## Searching crystals of space group P-3m1 that contain oxygen for a target electronic permittivity

The aim here is to find, among 11 crystals of space group P-3m1 that contain oxygen, one with an electronic permittivity of 4.34 to within 0.20. Each candidate gets its own PBEsol calculation in the unnamed plane-wave code, one after the other. Earlier calculations already give the minimum direct gap of each candidate, listed below.

```
candidate   minimum direct gap (eV)
K3NaSe2O8                       3.8
As2O3                           1.7
Y2O3                            4.6
Ba2CaTi3O9                      2.0
K3NaTe2O8                       2.6
MgHfIn2O6                       1.5
Ba3Zr2HfO9                      3.4
Ca2CdO3                         2.7
Y2CN2O2                         3.9
Ba3HfTi2O9                      2.3
Ba3Ti2SnO9                      2.7
```

Earlier results for crystals of space group P-3m1 that contain oxygen show that those with a larger minimum direct gap mostly have a lower electronic permittivity. We use this to guide the choice. The first candidate is Ba3HfTi2O9, and it gives 5.92. The result is above the target, so the next pick has a larger minimum direct gap. That is Ca2CdO3, with 2.7 eV, and it gives 4.42. So this is the crystal we were looking for, and the search ends after two runs.